Tuning the band gap of AlGa5As4P2 (R3) through the pressure

We search for the pressure that gives AlGa5As4P2 (R3) a band gap of 1.083 eV within 0.010 eV. The band gap is calculated with PBEsol in VASP. Only the settings 0, 2, 4 and 6 GPa are available for calculation.

Starting at 4 GPa, the result is 1.007 eV.

The value is too low. The direction is not yet known, so a further run is made at 2 GPa. It yields 0.922 eV.

The last two runs, joined by a straight line, point to about 5.8 GPa. The closest available setting, 6 GPa, gives 1.079 eV.

This result matches the target of 1.083 eV within the tolerance. The search ends here, after three runs.

All runs described above are collected in the following table in chronological order.

| pressure (GPa) | band gap (eV) |
|---|---|
| 4 | 1.007 |
| 2 | 0.922 |
| 6 | 1.079 |